Here there are 8 crystals of three elements, and the goal is the one whose effective electron mass comes to 0.519 mₑ, within 0.020 mₑ. Each candidate is calculated separately with LDA, using VASP 6.6.1. The crystal structures were relaxed beforehand with PBE, and these calculations start from those structures. From earlier calculations we already know the minimum direct gap of each candidate, which is listed here:

```
candidate,structure,minimum direct gap (eV)
PbAs2S4,Pnma,0.87
InCu7O4,C2/m,0.69
SnSiO4,C222_1,2.81
CdPdO2,Pmna,0.86
Y2SO2,P-3m1,3.14
BaTiO3,cubic perovskite,1.77
ScAlP2,P3m1,1.66
ZnCd4S5,Imm2,0.89
```

Among earlier results for crystals of three elements, those with a larger minimum direct gap mostly have a larger effective electron mass, so that is what guides the choice here.

The first candidate is InCu7O4, with an effective electron mass of 0.217 mₑ. Since that is too low, BaTiO3, with a larger minimum direct gap of 1.77 eV, is next. Result: 0.572 mₑ. Drawing a straight line through the last two points, the target should sit near a minimum direct gap of 1.61 eV. The closest remaining candidate is ScAlP2, at 1.66 eV, which gives 0.836 mₑ. That went the wrong way: ScAlP2 takes us further from the target, which shows the minimum direct gap alone doesn't decide it. We keep going. We're above the target, so we pick CdPdO2, whose minimum direct gap of 0.86 eV is smaller. That gives 0.528 mₑ. That matches the target of 0.519 mₑ, so this is the crystal the search was after.